The question is at which pressure the volume per atom of Cs2HgPbBr6 (P4/mmm) reaches 40.034 Å³, to within 0.300 Å³. Calculations with VASP at the PBE level are used to answer it. Calculations are, however, available only at 0, 1.5, 3 and 6 GPa, so the answer must be drawn from these settings alone.

The calculation at 6 GPa returns 33.129 Å³.
Because pressure lowers the volume per atom, a value that is too low indicates which side of the range to explore. The next run, at 3 GPa, yields 35.715 Å³.
Since the previous step fell short, the setting is advanced to 1.5 GPa, where the result is 37.544 Å³.
Drawing a straight line through the two most recent results, one expects the target at roughly −0.5 GPa. At 0 GPa, the nearest available setting, the value is 40.086 Å³.
As this is within the tolerance of the target, the search is complete, having required four runs in all.

The table that follows sets out all of these runs in the sequence in which they were performed.

| pressure (GPa) | volume per atom (Å³) |
|---|---|
| 6 | 33.129 |
| 3 | 35.715 |
| 1.5 | 37.544 |
| 0 | 40.086 |